Goal: among 8 crystals that contain silicon, find one whose minimum direct gap is 1.59 eV, allowing 0.10 eV either way. We run LDA in VASP 6.6.1 for one candidate at a time. We start from the formation energy of the candidates, which earlier calculations have already provided.

```
candidate,structure,formation energy (eV/atom)
Al2Cd3SiO8,Cm,-2.293
Ga2SiS,I-42d,-0.305
SiO2,P4_32_12,-3.138
Hf4TiSi2GeO16,P-4m2,-3.467
Zn2SiGeN4,P2_1,-0.812
TiSi3C4,P3m1,-0.158
SnSiO4,P-3m1,-2.127
HfSiSnO6,P2,-2.715
```

For crystals that contain silicon, earlier results suggest that the formation energy and the minimum direct gap tend to move in opposite directions: a higher formation energy mostly means a smaller minimum direct gap. That guides which candidate to try.

First up is Hf4TiSi2GeO16, with a minimum direct gap of 4.16 eV. The result is above the target, so we move to a higher formation energy and try Zn2SiGeN4, at −0.812 eV/atom. It gives 2.89 eV. To bring the value down, we choose a crystal with a higher formation energy, namely TiSi3C4 (−0.158 eV/atom). The result is 1.05 eV. A linear estimate based on the last two results lands at a formation energy of about −0.350 eV/atom. The nearest remaining candidate, Ga2SiS (−0.305 eV/atom), gives 1.43 eV. We stopped here without a match. Going by the results so far and the rule we searched with, the crystal we want should have a formation energy between −0.812 eV/atom and −0.305 eV/atom, but none of the untried candidates falls in that range. The closest we got was Ga2SiS, at 1.43 eV.